At what strain along [001] under uniaxial stress does TiWO4 (Cmmm) reach a volume per atom of 11.19 Å³, to within 0.01 Å³? Calculations with PBE in VASP can settle this. For this one, runs can be done at -2.4, -1.2, 0, +1.2 and +2.4 % and nowhere in between.

Starting at 0 %, the run gives 11.09 Å³. At this point the result is too low. The physics helps here: stretching a crystal usually gives it more volume. So +1.2 % is the sensible next step, and it returns 11.14 Å³. A linear estimate from the last two runs says about +2.4 %. So the next run is at +2.4 %, the nearest available, giving 11.19 Å³. The result is within the tolerance around the target, which ends the search after three runs.